This search aimed to find, among 15 films with (10-10) faces, one whose surface energy came within 0.1 J/m² of 1.1 J/m². Each candidate was calculated in turn with PBEsol using VASP. Before the search, the mean nearest-neighbour distance of every candidate was available from earlier work, and these values were tabulated as follows.

```
candidate,crystal structure,film,mean nearest-neighbour distance (Å)
RhPb(10-10),P6/mmm,13.1 Å,2.72
ScAlN2(10-10),R-3m,5.3 Å,1.90
Al2Ga3SbAs3N3(10-10),P31m,5.1 Å,2.08
CoNi2Si6(10-10),P-3m1,13.1 Å,2.28
CdTe(10-10),wurtzite,7.9 Å,2.75
Mg3Se2S(10-10),P-3m1,9.8 Å,2.50
LaZnNi(10-10),P-62m,12.3 Å,2.66
Ga5InN6(10-10),P31m,4.9 Å,1.89
InSb(10-10),wurtzite,8.0 Å,2.79
NiTe(10-10),NiAs type,3.4 Å,2.56
BP(10-10),wurtzite,11.0 Å,1.91
LaZnPd2(10-10),P6_3/mmc,7.6 Å,2.66
LuTe(10-10),NiAs type,10.4 Å,2.92
ZrHfC2(10-10),R-3m,4.7 Å,2.15
MgAg(10-10),R-3m,6.1 Å,2.79
```

In selecting candidates, I relied on the trend found earlier for films with (10-10) faces: those with a larger mean nearest-neighbour distance mostly showed a lower surface energy.

For the first candidate, ZrHfC2(10-10), the calculation gave a surface energy of 4.2 J/m². As the result lay above the target, LuTe(10-10) was taken next for its larger mean nearest-neighbour distance of 2.92 Å, and it gave 0.7 J/m². The result was too low. A candidate with a smaller mean nearest-neighbour distance was therefore chosen, InSb(10-10) at 2.79 Å, and it gave 0.4 J/m². The result for InSb(10-10) moved away from the target, against the rule of thumb, which showed that the mean nearest-neighbour distance was not all that mattered. The search was continued. As the result lay below the target, NiTe(10-10) was taken next for its smaller mean nearest-neighbour distance of 2.56 Å, and it gave 0.6 J/m². This was too low, so a crystal with a smaller mean nearest-neighbour distance was tried next: CoNi2Si6(10-10), with a mean nearest-neighbour distance of 2.28 Å. It gave 1.8 J/m². Based on a linear estimate from the last two results, the target corresponded to a mean nearest-neighbour distance of about 2.44 Å. Next came Mg3Se2S(10-10), the nearest remaining candidate (2.50 Å), which gave 1.1 J/m². With this result the crystal being looked for had been found, after six runs.